## Finding the thickness of a film with (11-20) faces that gives AlAgS2 (P3m1) the wanted band gap

At which thickness of a film with (11-20) faces does the band gap of AlAgS2 (P3m1) reach 1.54 eV, within 0.02 eV? I ran PBEsol calculations in VASP to find out. Calculations were possible at 5.2, 8.7, 12.2 and 15.7 Å, and at no other settings.

At 5.2 Å the result is 0.87 eV. First run: an extreme setting, and the value is too low. There is nothing further out in that direction, so the search moves the other way. 8.7 Å gives 1.43 eV.

That moved toward the target but fell short. The next run, at 12.2 Å, gives 1.50 eV. Still short of the target in the right direction, so I continued to 15.7 Å and got 1.54 eV. Good enough. The search ends here, after four runs in total.

For reference, these are all the runs from this search, in the order they were carried out.

```
thickness (Å)  band gap (eV)
5.2                     0.87
8.7                     1.43
12.2                    1.50
15.7                    1.54
```